**Finding the biaxial strain in the (001) plane that gives Sr3HfMn2O9 (P4/mmm) a chosen density**

For Sr3HfMn2O9 (P4/mmm), what biaxial strain in the (001) plane gives a density of 6.470 g/cm³ within 0.005 g/cm³? Calculations with r2SCAN, done in VASP 6.6.1, will tell us. The available settings are -2.25, -1.5, -0.75 and 0 %. Any answer therefore has to be one of these values.

To start, we try −0.75 %, which gives 6.446 g/cm³.

The result so far is too low. Since stretching a crystal usually lowers its density, the next setting should lie on the side that corrects this, so we ran −2.25 %, which gave 6.490 g/cm³.

Assuming the result changes linearly through the last two runs, the target lies at about −1.57 %. Using the nearest possible setting, −1.5 %, we obtain 6.472 g/cm³.

That is close enough to the target of 6.470 g/cm³, and no further runs were needed. In total the search took three runs.